# Finding the strain along [111] under uniaxial stress that gives Ba (bcc) a chosen c-axis product of resistivity and mean free path

We want the strain along [111] under uniaxial stress at which Ba (bcc) has a c-axis product of resistivity and mean free path of 22.199 ×10⁻¹⁶ Ω m², within 0.030 ×10⁻¹⁶ Ω m². To find it, runs are made with PBEsol in the unnamed plane-wave code. A run may be requested at -2.4, -1.2, +1.2 and +2.4 %, but not at any other setting.

A first calculation at +2.4 % yields 22.814 ×10⁻¹⁶ Ω m².

With the first setting already at the limit of the range and its result too high, every remaining candidate lies on one side. Next in line is −1.2 %, with a result of 22.284 ×10⁻¹⁶ Ω m².

We are closer but not yet there. A run further on, at −2.4 %, yields 22.132 ×10⁻¹⁶ Ω m².

Since −2.4 % and −1.2 % are adjacent settings whose results lie on opposite sides of 22.199 ×10⁻¹⁶ Ω m², and neither is close enough, no setting satisfies the tolerance. The best available is −2.4 %, which gives 22.132 ×10⁻¹⁶ Ω m². Linear interpolation suggests the target would lie at about −1.9 %.